The search covers 12 crystals that contain titanium. Its aim is a formation energy of -3.1876 eV/atom, within 0.1000 eV/atom. Each step is one calculation with r2SCAN in VASP. The following table shows the mean nearest-neighbour distance for each candidate. The values come from earlier calculations.

| candidate | structure | mean nearest-neighbour distance (Å) |
|---|---|---|
| Ti3Al2Ni2Cu3 | Amm2 | 2.5867 |
| Hf2TiCN2 | P-3m1 | 2.2253 |
| Ti3MoSi4 | Pmm2 | 2.6150 |
| HfTiF6 | Fm-3m | 2.0077 |
| ZrTi2N3 | C2/m | 2.1445 |
| TiNbWC2 | R3m | 2.1368 |
| TiTaW6 | Pmmm | 2.7470 |
| TiSiO4 | P-6m2 | 1.6611 |
| CaTiO3 | Pnma | 2.0365 |
| HfTiNbWO8 | Pm | 1.9917 |
| Sr4TiRuO8 | Cmmm | 2.1084 |
| ScTi7 | P-6m2 | 2.8935 |

Among crystals that contain titanium, a larger mean nearest-neighbour distance mostly goes with a higher formation energy. This rule comes from earlier results. It is used to pick the next candidate.

For Ti3MoSi4, the first candidate, the formation energy is -0.4030 eV/atom. The value is too high. The search moves to a smaller mean nearest-neighbour distance. For HfTiNbWO8, with 1.9917 Å, the result is -2.9543 eV/atom. This is above the target. The next candidate should have a smaller mean nearest-neighbour distance. The choice is TiSiO4 (1.6611 Å), which gives -3.1273 eV/atom. This crystal is the one that was looked for.